## Selecting from crystals of space group Cm by their band gap

Using PBEsol in Quantum ESPRESSO, we calculate the band gap of 11 crystals of space group Cm one at a time until one comes to 0.725 eV, within 0.040 eV.

The mean atomic mass of each candidate is already known and is listed below.

| candidate | mean atomic mass (u) |
|---|---|
| YAl2Ga2InAs6 | 70.56 |
| MnCdTeSe | 93.48 |
| FeCo4Pd | 66.33 |
| Ga7SbAs2P4 | 63.11 |
| MnCoPt2B2 | 87.61 |
| Al5In2Sb5P2 | 73.95 |
| Fe3Co3Ni4Pd2 | 66.00 |
| TaWSi3Ge | 86.95 |
| Al2Ga3As3P2 | 54.98 |
| In2Ag2Sn | 112.82 |
| Ga2B3N5 | 24.19 |

For crystals of space group Cm, earlier results suggest that the band gap is mostly smaller where the mean atomic mass is higher. We let this guide the search.

The first candidate is Fe3Co3Ni4Pd2, and its band gap comes out as 0.000 eV.

The value is too low. Al2Ga3As3P2 has a lower mean atomic mass, namely 54.98 u, so it comes next, giving 0.928 eV.

A linear estimate from the last two results places the target near a mean atomic mass of 57.39 u. The closest remaining candidate is Ga7SbAs2P4, at 63.11 u, which gives 0.703 eV.

So this is the crystal in question, and no further candidates need to be checked.